### Finding the pressure at which Rb2Se (antifluorite) reaches a target density

Calculations with PBEsol in Quantum ESPRESSO are used to find the pressure at which the density of Rb2Se (antifluorite) equals 3.49 g/cm³ within 0.02 g/cm³. The choice is limited to 0, 0.5, 1 and 2 GPa, since calculations are possible at these settings and at no others.

The search begins at 0 GPa, with a result of 3.31 g/cm³. It is known that pressure raises the density. Because the current value is too low, the next run used 1 GPa and obtained 3.50 g/cm³. This is within the tolerance. The search is complete after two runs. By interpolation between runs, the exact value 3.49 g/cm³ corresponds to about 0.947 GPa.